Finding the pressure that gives PbTiO3 (P4mm) a target refractive index

The task is to find the pressure that gives PbTiO3 (P4mm) a refractive index of 2.79, to within 0.01. The runs use PBEsol in VASP 6.6.1. Calculations are available only at the following settings: 0, 2.5, 5, 7.5 and 10 GPa.

The search begins at 0 GPa, with a result of 2.68. The opening run took the outermost setting and fell short of the target. This leaves a single direction open. Moving to 5 GPa gives 2.80. This lies within the tolerance of the target, so the search ends after two runs.